Selection among crystals of space group Pm by shear modulus

The question is which of 13 crystals of space group Pm has a shear modulus of 178.31 GPa, within 6.00 GPa. The shear modulus is calculated for one candidate at a time with PET-OMat-S in UPET.

Values of the volume per atom are available for every candidate from prior calculations. They are given in the table.

```
candidate	volume per atom (Å³)
HfW2MoN4	10.6
Al3In3Co2CuAu	17.4
Ni2PtRuSi2Ge2	14.2
In3BP4	22.1
PdPt3Si3Ge	15.6
GaB3Sb2AsP	17.6
Ni3PtGe4	14.5
Al4Pt3Ir	15.5
GaIn3SbN3	18.3
Ta3Nb2VN6	10.7
Al2GaSb2As	27.9
HfTi2WSi4	15.2
Si3Pb5C4	23.1
```

Within crystals of space group Pm, those with a larger volume per atom have in earlier results mostly shown a lower shear modulus. The next candidate is chosen with this in mind.

1. The search begins with Al3In3Co2CuAu. Its shear modulus is 41.20 GPa.
2. Since the value is too low, the search moves to a smaller volume per atom and takes HfW2MoN4 (10.6 Å³), which yields 177.41 GPa.

Since this crystal matches the target of 178.31 GPa, the search concludes with it.